This memo sets out a search for the biaxial strain in the (0001) plane giving VMn4Cr2W (R-3m) a density of states near the Fermi level of 1.38 states/eV per atom within 0.01 states/eV per atom, using LDA+SOC calculations in VASP 6.6.1. Relaxed structures from PBEsol served as the starting point for these calculations. For this study, calculations are possible at 0, +0.75, +1.5 and +2.25 % and at no other setting.

At 0 % the result is 1.35 states/eV per atom. The first result, taken at the end of the range, falls short of the target. That leaves settings on one side only, and +1.5 % is tried next, giving 1.42 states/eV per atom. A straight line through the last two runs reaches the target at about +0.64 %. The nearest available setting is +0.75 %, which gives 1.39 states/eV per atom. This meets the target of 1.38 states/eV per atom within tolerance. The search is complete after three runs.